### Picking one of the crystals of space group R-3m by its band gap

This search covers 14 crystals of space group R-3m. The target is a band gap of 0.48 eV, within 0.10 eV. We run LDA in VASP for one candidate at a time. We did not relax the structures with the same method. The relaxation was done before, with PBE+D3(BJ).

Each candidate has a known mean atomic mass. You find it in the following table.

```json
[
  {"candidate": "Bi2S3", "mean atomic mass (u)": 103},
  {"candidate": "Ta2W2O11", "mean atomic mass (u)": 60},
  {"candidate": "As8Te9", "mean atomic mass (u)": 103},
  {"candidate": "Y2Se3", "mean atomic mass (u)": 83},
  {"candidate": "Bi2TeSe2", "mean atomic mass (u)": 141},
  {"candidate": "Ta2Mo2O11", "mean atomic mass (u)": 49},
  {"candidate": "Pt3Te4", "mean atomic mass (u)": 157},
  {"candidate": "V2Mo2O11", "mean atomic mass (u)": 31},
  {"candidate": "Bi2Se2S", "mean atomic mass (u)": 122},
  {"candidate": "Al4Te3", "mean atomic mass (u)": 70},
  {"candidate": "Bi4Te3", "mean atomic mass (u)": 174},
  {"candidate": "CdCl2", "mean atomic mass (u)": 61},
  {"candidate": "Nb2Mo2O11", "mean atomic mass (u)": 37},
  {"candidate": "Bi2Te2S", "mean atomic mass (u)": 141}
]
```

Earlier results for crystals of space group R-3m show a pattern. Those with a higher mean atomic mass mostly have a smaller band gap. This guides our choice.

The first candidate is Bi2Se2S. The calculation gives 0.00 eV.

This falls short. We try Bi2S3, with a lower mean atomic mass of 103 u. It gives 0.41 eV.

The search ends here, after two runs. This is the crystal we looked for.